Which of 11 crystals of space group I4_1/a has a Grüneisen parameter of 1.176, within 0.020? The Grüneisen parameter is calculated with PBEsol in Quantum ESPRESSO 7.5, one candidate at a time.

From earlier calculations, the Debye temperature is available for every candidate. These values are tabulated below.

```
candidate  elastic Debye temperature (K)
WPbO4                                236
BaMoO4                               294
ZrGeO4                               594
ZrSiO4                               716
NaReO4                               218
HfGeO4                               522
MoPbO4                               267
SrWS4                                186
CaMoO4                               413
SrWO4                                307
SrMoO4                               364
```

The selection was guided by earlier results for crystals of space group I4_1/a, according to which those with a higher Debye temperature mostly have a smaller Grüneisen parameter.

The search begins with NaReO4, which gives 1.597.

This is too high, so a crystal with a higher Debye temperature is taken next: ZrGeO4, with 594 K. It gives 1.023.

By the linear estimate, the Debye temperature should be about 494 K. Nearest among the remaining crystals: HfGeO4, 522 K, giving 1.044.

Below target, hence a candidate with a lower Debye temperature: CaMoO4 (Debye temperature 413 K) gives 1.257.

End of search, target 1.176. The Debye temperature of the wanted crystal is placed between 413 K and 522 K by the results so far and by the guiding rule. None of the remaining candidates has a Debye temperature in this interval. Of the crystals computed, CaMoO4 came closest, with 1.257.